### On the pressure required for a prescribed density of VGaPb2O6 (P4/mmm)

Using UPET at the PET-MAD-S 1.6 level, we search for the pressure at which the density of VGaPb2O6 (P4/mmm) equals 9.155 g/cm³ within 0.030 g/cm³. In the present work, only the settings 0, 4, 8 and 12 GPa were accessible to calculation.

The search starts at 0 GPa and returns 8.951 g/cm³. The current value is too low. As pressure raises the density, the appropriate next setting is 4 GPa, for which the calculation returned 9.154 g/cm³. With 9.154 g/cm³ at 4 GPa, the target of 9.155 g/cm³ is reached after two runs.